Which of the crystals that contain titanium has the wanted effective hole mass

Calculations with vdW-DF-C09 in SIESTA are used to find which of 8 crystals that contain titanium reaches an effective hole mass of 0.8 mₑ, within 0.1 mₑ. We go through the candidates one by one. Before these calculations, each structure had been relaxed with r2SCAN. For every candidate, the band gap is already known from earlier calculations. Here they are.

```json
[
  {"candidate": "HfTi3O8 (Pmmm)", "band gap (eV)": 1.8},
  {"candidate": "BaSrHfTiO6 (Pmmm)", "band gap (eV)": 2.3},
  {"candidate": "Ba2CaTi3O9 (P-3m1)", "band gap (eV)": 1.8},
  {"candidate": "Ba2SrTi3O9 (P-3m1)", "band gap (eV)": 1.8},
  {"candidate": "Ti2SiSnO8 (Pmmm)", "band gap (eV)": 1.2},
  {"candidate": "ZrTiPb2O6 (R3m)", "band gap (eV)": 2.6},
  {"candidate": "BaCaTi2O6 (Amm2)", "band gap (eV)": 2.1},
  {"candidate": "TiSnPb2O6 (R3m)", "band gap (eV)": 2.6}
]
```

In earlier results for crystals that contain titanium, crystals with a larger band gap mostly show a smaller effective hole mass. The choice of candidate follows this trend.

The first candidate is BaCaTi2O6, which gives 1.3 mₑ. That is too high, so next we pick a crystal with a larger band gap: TiSnPb2O6, at 2.6 eV. It gives 0.8 mₑ. This crystal meets the target of 0.8 mₑ. The search took two runs.